**Matching a desired density within a set of crystals that contain antimony**

Which of 12 crystals that contain antimony has a density of 5.42 g/cm³, within 0.10 g/cm³? We answer this by calculating candidates one by one with LDA in VASP. We already know the mean atomic mass of every candidate, as the table below shows.

```
candidate   structure  mean atomic mass (u)
In5SbAs2P2       Imm2                  90.8
LaSbO4         Cmc2_1                  54.1
BiSb3S6           R3m                  76.7
Ba4BiSb          I4mm                 146.7
AuSb2        fluorite                 146.8
CoSb6Te2        P-62m                 116.1
CaCdSb          P-62m                  91.4
Al4Sb3N          Amm2                  60.9
AlInSbP            Cm                  73.6
ZnSb             Pbca                  93.6
BiSbSe3           R3m                 113.5
AlIn5Sb6           Pm                 111.0
```

Earlier results for crystals that contain antimony show that those with a higher mean atomic mass mostly have a higher density. This guides the choice of the next candidate. The first candidate is AuSb2, and its density comes out as 9.58 g/cm³. The result is too high. Following the rule of thumb, we pick Al4Sb3N, which has a lower mean atomic mass of 60.9 u, and obtain 4.46 g/cm³. From a linear estimate based on the last two candidates, a mean atomic mass of about 77.0 u should meet the target. The nearest remaining crystal is BiSb3S6, with 76.7 u, and its result is 5.46 g/cm³. This crystal is the one we were looking for, found after three runs.